## Tuning the mean nearest-neighbour distance of MoN (P6_3/mmc) through the biaxial strain in the (0001) plane

For MoN (P6_3/mmc), the biaxial strain in the (0001) plane is varied until the mean nearest-neighbour distance reaches 2.14 Å within 0.01 Å, with each run calculated by PBE in VASP 6.6.1. The choice is limited to -3, -1.5, 0, +1.5 and +3 %, because runs were possible only at these settings.

We start at 0 %, which gives 2.17 Å.

Up to this point the value was too high. It is known that stretching a crystal usually moves its atoms apart, so the search moved to −1.5 % and obtained 2.16 Å.

A linear estimate from the last two runs puts the target at about −4.5 %, so the next run is at −3 %, the nearest setting available. It gives 2.14 Å.

The result lies close enough to 2.14 Å to count as a match, and the search stopped here.

The table below lists all runs described above, in the order in which they were made.

```
strain (%),mean nearest-neighbour distance (Å)
0,2.17
-1.5,2.16
-3,2.14
```